Searching among crystals that contain silicon for a wanted density

The task is to find, among 11 crystals that contain silicon, one whose density is 11.28 g/cm³, within 0.20 g/cm³. Candidates are calculated one after another with PBE in the unnamed code.

Here are the candidates with their known mean atomic masses:

| candidate | mean atomic mass (u) |
|---|---|
| Ni3Pd2PtIr2Si4 (Pm) | 90.06 |
| SiGe2Pb (P1) | 95.14 |
| NbVSi2 (Pmmm) | 50.00 |
| NiSi (Pnma) | 43.39 |
| La2SiGeO7 (Cm) | 44.59 |
| TiPt3Si4 (Pm) | 93.18 |
| Si7Ge (Pmm2) | 33.65 |
| SiGe3Sn2 (P3m1) | 80.57 |
| TaSi3Ge2C2 (Pm) | 54.31 |
| Li2CdSiSe4 (I-4) | 58.78 |
| Ru4SiGe3 (R3) | 81.28 |

For crystals that contain silicon, earlier results show that the density is mostly higher where the mean atomic mass is higher. We let this guide the search.

For NiSi, the first crystal calculated, the density is 5.89 g/cm³. The result is below the target, which points to a crystal with a higher mean atomic mass. For Ni3Pd2PtIr2Si4, with a mean atomic mass of 90.06 u, the value obtained is 11.27 g/cm³. That matches the target within the tolerance. This crystal is the one we were looking for.